## Finding the biaxial strain in the (001) plane that gives HfGa5Co (P4/mmm) a target mean nearest-neighbour distance

Goal: a mean nearest-neighbour distance of 2.5817 Å (tolerance 0.0008 Å) for HfGa5Co (P4/mmm), by adjusting the biaxial strain in the (001) plane. Method: PBE in VASP 6.6.1. I can only run calculations at the following settings: -0.5, 0, +0.5 and +1 %.

At -0.5 %, the first result was 2.5658 Å. So far the result is too low. It is known that stretching a crystal usually moves its atoms apart. On that basis I continued with +0.5 %, which gave 2.5762 Å.

A straight line through the last two runs reaches the target at about +1.03 %. The nearest available setting is +1 %, which gave 2.5817 Å. The result lies within the tolerance of the target, so no further runs are needed.